We determine, with PBE in CP2K 2026.2, the biaxial strain in the (001) plane at which Al2In4As3P3 (Pmm2) attains a mean nearest-neighbour distance of 2.504 Å to within 0.001 Å. The accessible settings are restricted to -3, -2, -1 and 0 %.

We begin at 0 % and obtain 2.529 Å.

The result so far is too high. Given that stretching a crystal usually moves its atoms apart, -1 % is run next and yields 2.520 Å.

The linear estimate is about -2.8 %. Its nearest available setting, -3 %, returns 2.504 Å.

This meets the target of 2.504 Å within tolerance, ending the search after three runs.